### Finding the biaxial strain in the (0001) plane at which Hf2V (P-3m1) reaches a wanted strain normal to the plane

This search targets a strain normal to the plane of 0.834 % (within 0.200 %) for Hf2V (P-3m1), varying the biaxial strain in the (0001) plane. All runs use PBE in GPAW 26.7.0. Runs can be performed at -2, -1, +1 and +2 %, but not at any intermediate setting.

At +2 %, the first result is −1.740 %. The result so far is too low. Since a crystal that is stretched in a plane usually gets thinner across it, we move to +1 %, which gives −0.880 %. Drawing a straight line through the latest two points puts the target near −1.0 %. At −1 %, the closest setting, the result is 0.838 %. The result falls within the tolerance, and no further runs are needed.